The aim is to find, among 13 crystals of space group P3m1, one with an elastic constant C44 of 23 GPa to within 4 GPa. Candidates are calculated one after another using SevenNet-l3i5 in SevenNet.

The following table lists the volume per atom of each candidate, known from earlier calculations.

```json
[
  {"candidate": "Si2Sn3Pb3", "volume per atom (Å³)": 35.13},
  {"candidate": "Nb2GeC", "volume per atom (Å³)": 17.13},
  {"candidate": "Si5SnC6", "volume per atom (Å³)": 11.43},
  {"candidate": "Co2Ni2GeSn", "volume per atom (Å³)": 12.85},
  {"candidate": "HfGe3Sn4", "volume per atom (Å³)": 29.93},
  {"candidate": "Y2Sc3GaN6", "volume per atom (Å³)": 12.32},
  {"candidate": "NaLiO2", "volume per atom (Å³)": 10.98},
  {"candidate": "ZrTi2Nb3N6", "volume per atom (Å³)": 10.77},
  {"candidate": "MgCd2Hg3S6", "volume per atom (Å³)": 26.15},
  {"candidate": "YAgSe2", "volume per atom (Å³)": 28.81},
  {"candidate": "Si3Sn5", "volume per atom (Å³)": 29.59},
  {"candidate": "MgCd5Se3S3", "volume per atom (Å³)": 27.54},
  {"candidate": "GeSnPb2", "volume per atom (Å³)": 35.03}
]
```

For crystals of space group P3m1, earlier results indicate that the elastic constant C44 is mostly lower where the volume per atom is larger. This trend guides the choice. The first candidate is Y2Sc3GaN6, with a calculated elastic constant C44 of 98 GPa. Because the last result is too high, Si3Sn5 is chosen next for its larger volume per atom, 29.59 Å³. It yields 14 GPa. According to a linear estimate from the last two results, the target corresponds to a volume per atom of about 27.74 Å³. The nearest remaining candidate is MgCd5Se3S3, at 27.54 Å³, which yields 13 GPa. Contrary to the rule of thumb, MgCd5Se3S3 gives a value further from the target, which shows that the volume per atom is not the only factor. Further candidates are calculated. Since the result falls short of the target, the next candidate is MgCd2Hg3S6, with a smaller volume per atom of 26.15 Å³. Its result is 13 GPa. The value is below the target. Moving to a smaller volume per atom, the search turns to Nb2GeC (17.13 Å³), which gives 13 GPa. Too low a result leads to Co2Ni2GeSn, a candidate with a smaller volume per atom (12.85 Å³). The calculation gives 22 GPa. Since its value falls within the tolerance, this crystal is the one sought.